I search for the biaxial strain in the (001) plane that gives BaO (rock salt) a strain normal to the plane of 2.03 %, within 0.20 %. The runs use SevenNet-l3i5 in SevenNet. Keep in mind that the setup allows -2.4, -1.2, +1.2 and +2.4 % and nothing else.

The first run, at +1.2 %, gives -0.89 %. The value so far is too low. Since a crystal that is stretched in a plane usually gets thinner across it, I move to -1.2 %, which gives 0.97 %. From the last two runs, a linear estimate gives about -2.6 %. The nearest available setting is -2.4 %, and there I get 2.04 %. At -2.4 % I get 2.04 %, which is within range of 2.03 %. That takes three runs.